### Finding the biaxial strain in the (001) plane at which FeF2 (rutile) has a desired volume per atom

This study addressed the biaxial strain in the (001) plane required for a volume per atom of 11.854 Å³ in FeF2 (rutile), within 0.020 Å³. The volume per atom was calculated with r2SCAN using VASP. Only the settings -1, 0, +1 and +2 % were available for the calculations.

The search began at 0 %, which gave 11.986 Å³.

Because stretching a crystal usually gives it more volume and the last result was too high, the search proceeded to −1 %. This run gave 11.867 Å³.

With this value within the tolerance, the search ended.